# A prescribed minimum direct gap for Al4SeC2S (I-4) and the shear strain between [100] and [001] required to reach it

The shear strain between [100] and [001] at which the minimum direct gap of Al4SeC2S (I-4) attains 2.38 eV, to within 0.01 eV, is to be determined. For this purpose, calculations are carried out with DD-PBE0 using VASP. The structures used here had previously been relaxed with r2SCAN. The settings open to calculation are restricted to 0, +1.8, +3.6 and +5.4 %.

A value of 2.23 eV results from the first run, at +5.4 %.

The first run was made at the outermost setting available, and the value it gave lies below the target. Only settings on one side therefore remain, and the next run is made at +3.6 %, which gives 2.31 eV.

A linear estimate from the last two runs places the target at about +2.0 %. The run is therefore made at +1.8 %, the nearest available setting, and yields 2.38 eV.

The deviation from the target of 2.38 eV is within the tolerance, so the search stops here, after three runs in all.